Finding the strain along [1-100] under uniaxial stress at which BaS (NiAs type) reaches a given volume per atom

The volume per atom of BaS (NiAs type) depends on the strain along [1-100] under uniaxial stress. We seek the setting that gives 33.540 Å³, within 0.020 Å³, using calculations with PBE in SIESTA. Only the settings 0, +0.8, +1.6 and +2.4 % may be used for runs. Intermediate values are not accessible.

Starting at 0 %, we obtain 33.331 Å³.

As the value found so far is too low and stretching a crystal usually gives it more volume, the search continues with +1.6 %. The result at this setting is 33.535 Å³.

This value is close enough to 33.540 Å³, and the search is complete after two runs.